### Tuning the volume per atom of Ti3SiB2 (P6_3/mmc): a search over biaxial strain in the (0001) plane

The aim is to find the biaxial strain in the (0001) plane at which the volume per atom of Ti3SiB2 (P6_3/mmc) reaches 13.057 Å³, to within 0.020 Å³. This is determined from calculations with PBE in GPAW 26.7.0. Calculations are available only at -1.6, -0.8, 0, +0.8 and +1.6 %.

Starting at 0 %, the result is 13.167 Å³.

At this stage the result is too high. It is known that stretching a crystal usually gives it more volume, so the search moved to -0.8 %, which gave 13.049 Å³.

This lies within the tolerance, so the search ends here.